### Looking through crystals of two elements for a crystal with a given maximum zone-centre phonon frequency without LO shift

Among 14 crystals of two elements, we look for a maximum zone-centre phonon frequency without LO shift of 207 cm⁻¹, give or take 20 cm⁻¹. The candidates are calculated one after another using PBE+D3(BJ) in the unnamed code. Below, each candidate is listed with its mean atomic mass, which we already know.

```
candidate  structure  mean atomic mass (u)
Nb2O5         P2_1/m                    38
BaO           P4/nmm                    77
ZrS2       CdI2 type                    52
WSe2        P6_3/mmc                   114
PtPb2          P-3m1                   203
NbTe2       P6_3/mmc                   116
FeS           P4/nmm                    44
InS             C2/m                    73
GaSe             R3m                    74
CdCl2       fluorite                    61
HfCl4           C2/c                    64
CoS           P4/nmm                    45
InTe        P6_3/mmc                   121
GeF4          I4/mmm                    30
```

For crystals of two elements, earlier results suggest a simple guide: a higher mean atomic mass usually comes with a lower maximum zone-centre phonon frequency without LO shift. We start with HfCl4, whose maximum zone-centre phonon frequency without LO shift comes out as 376 cm⁻¹. Since the result is above the target, we pick a crystal with a higher mean atomic mass, namely WSe2 (114 u). It gives 306 cm⁻¹. A straight line through the last two results puts the target at a mean atomic mass of about 185 u. Of the crystals left, PtPb2 comes nearest, at 203 u, and gives 116 cm⁻¹. We need to go up, so we try a lower mean atomic mass: InTe at 121 u, which gives 202 cm⁻¹. That matches the target of 207 cm⁻¹, so this is the crystal we were looking for, found after four runs.